Among 11 crystals that contain silicon, a crystal is sought whose minimum direct gap lies within 0.2 eV of 3.4 eV. The minimum direct gap is obtained candidate by candidate from PBE calculations in VASP 6.6.1. For each candidate, the mean nearest-neighbour distance has been determined in earlier calculations. These values are as follows.

```
candidate,structure,mean nearest-neighbour distance (Å)
SiGeO4,Pnc2,1.798
ZrSiC2,Pm,1.978
Sc2ZrSiO7,Cm,1.841
Si4GePbN8,Pm,1.780
Mg4ZrSi2SnN8,P1,1.919
SrCaSi,Pnma,3.120
Na2ZnSiO4,Pc,1.857
HfSiO4,P2,1.717
Si3Ge5,Cm,2.414
SiO2,fluorite,1.984
SiGe2SnO8,Immm,1.864
```

Among crystals that contain silicon, earlier results indicate that a larger mean nearest-neighbour distance mostly goes with a smaller minimum direct gap. The selection of candidates is guided accordingly.

The search started from SrCaSi, for which the calculated minimum direct gap is 0.4 eV. The last result is too low, so a crystal with a smaller mean nearest-neighbour distance was taken next: Si3Ge5, with a mean nearest-neighbour distance of 2.414 Å. It gave 0.2 eV. The outcome for Si3Ge5 departs from the rule of thumb, as it moved away from the target. This shows that mean nearest-neighbour distance alone does not decide the matter. The search goes on. As the value is too low, the search moved to a smaller mean nearest-neighbour distance, taking HfSiO4 (1.717 Å). The outcome was 4.8 eV. A linear estimate from the last two results suggests a mean nearest-neighbour distance of roughly 1.929 Å. The closest remaining candidate is Mg4ZrSi2SnN8, with 1.919 Å, whose calculation yielded 2.7 eV. A straight line through the last two results places the target at a mean nearest-neighbour distance of about 1.852 Å. Of the remaining candidates, Na2ZnSiO4 comes nearest, at 1.857 Å, and it gave 3.3 eV. This crystal is therefore the one sought, and the search is concluded after five runs.